## Biaxial strain in the (001) plane and the in-plane stress of Sr2Sb2S3O2 (C2/m)

For Sr2Sb2S3O2 (C2/m), which biaxial strain in the (001) plane gives an in-plane stress of 1.666 GPa, within 0.200 GPa? Each run is an r2SCAN calculation in the unnamed plane-wave code. The calculations can be done at -2.4, -1.2, +1.2 and +2.4 % and at no other setting.

Start at -1.2 %. Result: -1.437 GPa. Because more stretching needs more tensile stress and the current value is too low, the next setting to try is +1.2 %. This yields 1.260 GPa.

The step was in the right direction. It was too small. At +2.4 % the value is 2.352 GPa. No setting meets the tolerance. +1.2 % and +2.4 % are neighbouring settings. The target 1.666 GPa lies between their results, but neither result is close enough. The closer one is +1.2 %, with 1.260 GPa. A straight line between the two results reaches the target at about +1.6 %.